This search looks for the biaxial strain in the (0001) plane giving NiIBr (R3m) a density of 5.56 g/cm³, with a tolerance of 0.02 g/cm³. Each run is a rev-vdW-DF2 calculation in VASP 6.6.1. Worth bearing in mind that runs are limited to 0, +1.5, +3 and +4.5 %.

First run at 0 %: 5.77 g/cm³.

Current result too high. Physically, stretching a crystal usually lowers its density. That points towards +3 %, which returns 5.55 g/cm³. That is near enough to 5.56 g/cm³. Search finished after two runs.